## Search over pressure for the lattice parameter a of Si3SnO8 (Fmm2)

At which pressure does Si3SnO8 (Fmm2) have a lattice parameter a of 5.4146 Å? Tolerance 0.0020 Å. Runs use WC in SIESTA 5.4.2. We can compute at 0, 1, 2, 3 and 4 GPa and at no other settings.

First calculation at 0 GPa gives 5.4436 Å. 2 GPa is next, because pressure usually shortens the lattice parameters and the value so far is too high. It gives 5.4239 Å. A line through the last two points hits the target near 2.9 GPa. Closest option is 3 GPa. Got 5.4157 Å. The result is within the tolerance. The search is finished after three runs.